Search over biaxial strain in the (0001) plane for ZnCoAsBr (R3m), target Fermi velocity 3.66 ×10⁵ m/s within 0.02 ×10⁵ m/s, using PBE in CP2K. The input structures are PBEsol relaxed structures. Runs are possible only at -2.4, -1.2, 0, +1.2 and +2.4 %.

Run 1, at 0 %, gives 3.50 ×10⁵ m/s.
The result is too low. To find the direction, a run at +1.2 % follows: 3.66 ×10⁵ m/s.
The target of 3.66 ×10⁵ m/s is met within tolerance, so the search stops here.